Which of 9 crystals of space group P31m that contain silicon has a maximum zone-centre phonon frequency without LO shift of 406.7 cm⁻¹, within 10.0 cm⁻¹? Candidates are calculated one by one, using MACE-MPA-0 in MACE 0.3.16.

Earlier calculations give the following values of mean nearest-neighbour distance for the candidates.

| candidate | mean nearest-neighbour distance (Å) |
|---|---|
| Mg3Si2GeP6 | 2.307 |
| Mg3Si2GeSb6 | 2.652 |
| Zr5Mn5Si6 | 2.532 |
| Si6GeC5 | 1.960 |
| Mg3Si2GeN6 | 1.813 |
| HfV2Si3C6 | 1.917 |
| Zr2HfSi3C6 | 1.964 |
| V5Mn5Si6 | 2.394 |
| Mg3Si2GeAs6 | 2.426 |

Earlier results for crystals of space group P31m that contain silicon show that those with a larger mean nearest-neighbour distance mostly have a lower maximum zone-centre phonon frequency without LO shift. This guides the choice of candidates.

The first calculation, for Mg3Si2GeP6, yields 483.7 cm⁻¹. Since the value is too high, the search moves to a larger mean nearest-neighbour distance and takes V5Mn5Si6 (2.394 Å), which yields 406.8 cm⁻¹. That identifies the crystal sought. The search is complete after two runs.